Among 10 sheets that contain sulfur, a crystal with an ionisation energy of 5.632 eV ± 0.040 eV is sought. Candidates are calculated one by one with MS2 in GPAW. The calculations used structures previously relaxed with PBE+D3(BJ). For each candidate, the band gap from earlier calculations is as follows.

```
candidate	form	band gap (eV)
GaSBr	2 layers	1.78
WS2	2 layers	1.46
WMoS4	single layer	1.81
GaS	single layer	2.74
MoS2	turned 180°, S over a hollow	1.27
PtS2	turned 180°, S over S	1.65
HfSeS	4 layers	0.62
SnS2	parallel, S over Sn	1.74
InS	parallel, S over In	1.71
Sb2S3	2 layers	0.56
```

Among sheets that contain sulfur, a larger band gap mostly goes with a higher ionisation energy, according to earlier results. The choice of the next candidate follows this trend. The first candidate is GaS. Its ionisation energy comes out as 6.506 eV. Since the result exceeds the target, the search turns to PtS2, whose band gap is smaller, at 1.65 eV. Its result is 6.263 eV. Above target, so the next choice is HfSeS, with a smaller band gap of 0.62 eV. It yields 5.968 eV. The result is too high. Sb2S3, with a smaller band gap of 0.56 eV, follows and gives 5.657 eV. This crystal satisfies the tolerance for the target value 5.632 eV, which ends the search after four runs.